We search 13 crystals that contain aluminium for one with a minimum direct gap of 1.568 eV, within 0.100 eV. Each candidate is calculated separately with LDA in CP2K.

We already have the mean nearest-neighbour distance of every candidate from earlier calculations. The table shows them.

\begin{tabular}{lrr}
\hline
candidate & structure & mean nearest-neighbour distance (Å) \\
\hline
AlGa2InS6 & Cm & 2.31 \\
Al2In2AsP3 & P3m1 & 2.43 \\
Al4AsP3 & I-42m & 2.36 \\
Al2Ga3InAs6 & P3m1 & 2.44 \\
AlGaO3 & R32 & 1.88 \\
ScAl3N4 & P3m1 & 1.90 \\
YAlBN3 & P3m1 & 1.78 \\
GaAl3N4 & I-42m & 1.88 \\
Y2ScAlO6 & P-6m2 & 1.99 \\
Al5GaN6 & P3m1 & 1.88 \\
AlInSbAs & Pmm2 & 2.56 \\
Al3InP4 & Amm2 & 2.37 \\
AlCuF4 & P-43m & 1.73 \\
\hline
\end{tabular}

Earlier results for crystals that contain aluminium show that a larger mean nearest-neighbour distance mostly goes with a smaller minimum direct gap. This guides the choice. First candidate: AlGaO3, with 4.296 eV. This is too high, so we pick a crystal with a larger mean nearest-neighbour distance: Al2Ga3InAs6, at 2.44 Å. It gives 0.216 eV. A straight line through the last two results puts the target at a mean nearest-neighbour distance of about 2.25 Å. Of the remaining crystals, AlGa2InS6 comes nearest (2.31 Å). It gives 1.537 eV. That is the crystal we were after. The search ends.